Among 13 crystals of space group Imm2 that contain nitrogen, one is sought whose density is 4.51 g/cm³ within 0.20 g/cm³. Calculations with r2SCAN in the unnamed code are run on one candidate after another.

The table below gives the mean atomic mass of each candidate, which is known beforehand.

```
candidate      mean atomic mass (u)
ZrHfTiN3                      59.93
Al2GaAsN2                     37.77
TaMoN2                        76.23
GaIn2N3                       56.90
ZrHfNbN3                      67.44
TiMo3N2                       60.62
YScGaN3                       40.93
Sc3AlGaN5                     30.16
VMoN2                         43.73
ZrTiVN3                       38.68
NbMoN2                        54.22
ZrHf2C2N                      81.04
La2Sc2Ga2InN7                 51.43
```

We can use a trend seen before in crystals of space group Imm2 that contain nitrogen: a higher mean atomic mass mostly comes with a higher density. It points to the next candidate. First up is TaMoN2, with a density of 12.14 g/cm³. That is too high, so next is a crystal with a lower mean atomic mass. This is Al2GaAsN2, at 37.77 u, and it gives 4.55 g/cm³. This is the one. No further candidates are needed.